Calculations with SevenNet-l3i5 in SevenNet are used to determine the pressure at which WMoO6 (P4/mmm) attains a lattice parameter a of 3.8422 Å, to within 0.0060 Å. The search is confined to the settings 0, 5, 10 and 15 GPa, since these are the only ones at which a run can be made.

Starting at 0 GPa, one obtains 3.8556 Å. It is known that pressure usually shortens the lattice parameters. With the current value too high, this fixes the side on which the search must continue, and the run with 5 GPa returned 3.8262 Å. The search ends without a setting that meets the tolerance. The neighbouring settings 0 GPa and 5 GPa give results on either side of 3.8422 Å, but neither lies close enough to it. The nearer of the two is 0 GPa, with 3.8556 Å, and a straight line between the two results reaches 3.8422 Å at about 2.3 GPa.